A search among crystals of space group Im-3 for a chosen bulk modulus

Goal: a bulk modulus of 79.57 GPa, to within 1.00 GPa. The candidates are 11 crystals of space group Im-3. PET-OMat-S calculations in UPET are run for one at a time. The formation energy of every candidate is known from earlier calculations. Here they are.

```
candidate  formation energy (eV/atom)
NbGa12                         -0.047
NaNi4Sb12                      -0.165
NaCo4Sb12                      -0.189
Ga12W                           0.027
LuFe4P12                       -0.592
CaRu4Sb12                      -0.255
Ga12Mo                         -0.025
CaCu4Sb12                      -0.022
TaAl12                         -0.070
TiGa12                         -0.080
NbAl12                         -0.094
```

A rule from earlier results applies to crystals of space group Im-3. Those with a higher formation energy mostly have a lower bulk modulus. So the formation energy guides the choice. Candidate one is NbGa12. Its calculated bulk modulus is 63.36 GPa. The value is below the target. Next is NbAl12, with a lower formation energy of -0.094 eV/atom. It gives 80.02 GPa. That is close enough to 79.57 GPa. The search ends after two runs.